## Search among crystals that contain zinc for a target elastic constant C11

Among 12 crystals that contain zinc, one with an elastic constant C11 of 46.82 GPa ± 7.00 GPa is to be found. r2SCAN+D3(BJ) calculations in the unnamed plane-wave code are made for one candidate at a time. For reference, mean nearest-neighbour distance is listed below for all candidates, taken from calculations made earlier.

```json
[
  {"candidate": "Zn3CdTe4 (P-43m)", "mean nearest-neighbour distance (Å)": 2.6634},
  {"candidate": "Zn2Hg2TeSe2S (R3m)", "mean nearest-neighbour distance (Å)": 2.4913},
  {"candidate": "ZnHgSeS (R3m)", "mean nearest-neighbour distance (Å)": 2.4395},
  {"candidate": "ZnGaIn3CdO8 (R3m)", "mean nearest-neighbour distance (Å)": 2.0554},
  {"candidate": "Sc2ZnO4 (spinel)", "mean nearest-neighbour distance (Å)": 2.0385},
  {"candidate": "Zn2Cd4TeS5 (P3m1)", "mean nearest-neighbour distance (Å)": 2.4520},
  {"candidate": "Zn3CdS4 (P-43m)", "mean nearest-neighbour distance (Å)": 2.3565},
  {"candidate": "Zn3TeS2 (I-4m2)", "mean nearest-neighbour distance (Å)": 2.3931},
  {"candidate": "Zn3CdSe4 (P-43m)", "mean nearest-neighbour distance (Å)": 2.4731},
  {"candidate": "ZnHgTeSe (R3m)", "mean nearest-neighbour distance (Å)": 2.5417},
  {"candidate": "ZnI2 (P4_2/nmc)", "mean nearest-neighbour distance (Å)": 2.6222},
  {"candidate": "Sc3ZnGaCdO8 (R3m)", "mean nearest-neighbour distance (Å)": 2.0321}
]
```

Earlier results for crystals that contain zinc show that those with a larger mean nearest-neighbour distance mostly have a lower elastic constant C11. This was used to guide the choice of candidates.

ZnGaIn3CdO8 is calculated first, and its elastic constant C11 comes out as 247.78 GPa.

The result is above the target. ZnI2, whose mean nearest-neighbour distance is larger (2.6222 Å), is calculated next, and 49.35 GPa is obtained.

Since the result lies within the tolerance of the target, the search among the crystals is ended here, after two runs.